We searched among 13 crystals that contain germanium for one with an effective hole mass of 1.517 mₑ, within 0.060 mₑ, calculating the effective hole mass with r2SCAN in the unnamed code for one candidate at a time. The geometries underlying these results were relaxed with PBEsol in a preceding step. For each candidate, the band gap obtained in earlier calculations is given in the table below.

```
candidate     structure  band gap (eV)
Sr2MnGeO6         P-3m1           2.43
Zn2GeO3            Imm2           1.11
Si8Ge3Sn             P1           0.64
MgCdGeSnO6           R3           2.25
Mg4Si2GeSnN8         P1           3.23
SiGe2PbO8          Cmm2           1.40
Si8GeSn3             P1           0.51
ZrSiGe2O6          Pmm2           2.05
Si7Ge5               Cm           0.56
Zr2Hf2GeO10        R-3m           2.86
Li4Cd2GeSnS8         Pm           2.63
SiGe                R3m           0.67
Si2GeSnO8          Imm2           3.41
```

The choice of candidates was guided by earlier results for crystals that contain germanium, in which a larger band gap mostly goes together with a larger effective hole mass.

We began with MgCdGeSnO6, for which the calculation yields 1.914 mₑ. This is above the target, so we turned to a crystal with a smaller band gap, namely SiGe2PbO8 (1.40 eV), which gives 1.513 mₑ. This crystal is therefore the one sought, and the search ended after two runs.